For SiGe2C (P-4m2), which biaxial strain in the (100) plane brings the density to 4.81 g/cm³, within 0.01 g/cm³? We calculate it with PBEsol, using GPAW. The available runs are at -2, -1, 0, +1 and +2 % only.

The first run, at 0 %, gives 4.69 g/cm³. So far the result is too low. The physics helps here: stretching a crystal usually lowers its density. Following that, we run -2 % and obtain 4.81 g/cm³. This is close enough to 4.81 g/cm³, within the tolerance. The search ends after two runs.